Which of these 10 crystals of two elements has a band gap of 1.45 eV, within 0.10 eV? The band gap is calculated for one candidate at a time with HSE06 in VASP. All structures had been relaxed with LDA before these calculations.

The table below gives the mean atomic mass of each candidate, which is known beforehand.

```
candidate,mean atomic mass (u)
BP (zinc blende),21
La2O3 (P-3m1),65
CeTe (CsCl type),134
MnSe (rock salt),67
HgTe (rock salt),164
AlSb (wurtzite),74
Nb2O5 (Pmmn),38
FeS2 (Pa-3),40
SiSn (Pmma),73
Bi2Se3 (Pnma),131
```

Earlier results for crystals of two elements show that those with a higher mean atomic mass mostly have a smaller band gap. We use this to choose the next candidate.

1. The first candidate is Nb2O5. Its band gap comes out at 3.40 eV.
2. That is above the target. A crystal with a higher mean atomic mass should help, so AlSb (74 u) is next, giving 1.73 eV.
3. The result is too high. We move to Bi2Se3, whose mean atomic mass is higher at 131 u, and get 1.40 eV.

This is the crystal we were looking for, so the search stops here.